**Search over share of S replaced by Se for a target volume per atom in NbS (WC type)**

At which share of S replaced by Se does the volume per atom of NbS (WC type) reach 17.4 Å³, within 0.1 Å³? Calculations with r2SCAN in the unnamed plane-wave code answer this question. Calculations can only be run at 0, 25, 50, 75 and 100 %.

Starting at 100 %, the calculation yields 17.8 Å³. A value that is too high, from a first run at an extreme setting, leaves settings on one side only. Next in line was 50 %, which gave 16.8 Å³. According to a straight line through the last two runs, about 80 % should meet the target. The run at 75 %, the closest setting, gives 17.4 Å³. With this, the search is complete after three runs.